## Searching among crystals of space group P2/m for a wanted band gap

The task is to find, among 15 crystals of space group P2/m, one whose band gap is 6.6 eV, within 0.2 eV. Candidates are calculated one after another with r2SCAN in GPAW 26.7.0. Structural relaxation was done beforehand, with PBE.

The mean atomic masses of all candidates are available beforehand and listed here:

| candidate | mean atomic mass (u) |
|---|---|
| NaLiIr2O4 | 59.80 |
| Si3GeO8 | 23.74 |
| SrLuAl4Ge4 | 66.10 |
| ZnCo3F8 | 32.85 |
| NaLiSc2F8 | 22.65 |
| BaLuAl4Ge4 | 71.07 |
| Al3Co2CuRu2 | 58.06 |
| CaLuAl4Ge4 | 61.35 |
| Na4MnNiCl8 | 34.94 |
| AlCu2Ag3 | 79.61 |
| NaLiCo2O4 | 26.47 |
| Si3SnO8 | 27.58 |
| ScAlCu2O4 | 32.88 |
| Ga5InN6 | 45.62 |
| Si3Ge | 39.22 |

Earlier results for crystals of space group P2/m show that those with a higher mean atomic mass mostly have a smaller band gap. We use this to guide the choice. For NaLiIr2O4, the first crystal calculated, the band gap is 1.7 eV. The result is below the target, which points to a crystal with a lower mean atomic mass. For NaLiSc2F8, with a mean atomic mass of 22.65 u, the value obtained is 6.6 eV. This crystal meets the target, and the search ends after two runs.